Exercise: search 13 point defects in crystals that contain ruthenium for a substitution energy of 0.433 eV. The tolerance is 0.100 eV. We calculate one candidate at a time with PET-OMat-S in UPET 0.3.1. Earlier calculations provide one number per candidate, the change in volume per atom. The table shows them.

```
candidate  crystal structure                                                               defect  change in volume (%)
Al6Cu2Ru               P-3m1                                           Pd-doped, cell of 36 atoms                 0.664
RuGe               CsCl type                                           Pd-doped, cell of 32 atoms                 0.847
LuRu2Si2              I4/mmm                                           Ni-doped, cell of 25 atoms                −0.513
Pd3Ru3Re2               C2/m                                           Fe-doped, cell of 32 atoms                −0.387
Co3Ru2Si5             P4/mmm                                           Ga-doped, cell of 40 atoms                 1.723
InRu               CsCl type                                           Ti-doped, cell of 32 atoms                −0.906
NbRu3                 P4/mmm  Co-doped, −1.6% biaxial strain in the (001) plane, cell of 32 atoms                −0.435
RuTe2                   Pa-3                                           Sb-doped, cell of 24 atoms                 5.691
NbAl2Ru                I-4m2                                           Cu-doped, cell of 32 atoms                 0.304
Hf3Ru2                P6_3/m                                           Co-doped, cell of 30 atoms                −1.210
Mg3Sc2Ru              P4/mmm                                           Li-doped, cell of 54 atoms                −0.344
Al6Co5Ru              P4/mmm                                           Fe-doped, cell of 24 atoms                 0.077
Al2Ru                   Fddd                                           Cd-doped, cell of 24 atoms                 1.849
```

For point defects in crystals that contain ruthenium, earlier results link the change in volume per atom to the substitution energy. A larger change in volume per atom mostly comes with a higher substitution energy. The search follows this trend.

The search begins with Fe-doped Pd3Ru3Re2, which gives 0.099 eV. We are below the target. We therefore move to a larger change in volume per atom. The candidate Fe-doped Al6Co5Ru has 0.077 % and gives 0.480 eV. The value 0.480 eV for Fe-doped Al6Co5Ru lies within the tolerance. So Fe-doped Al6Co5Ru is the answer, found after two runs.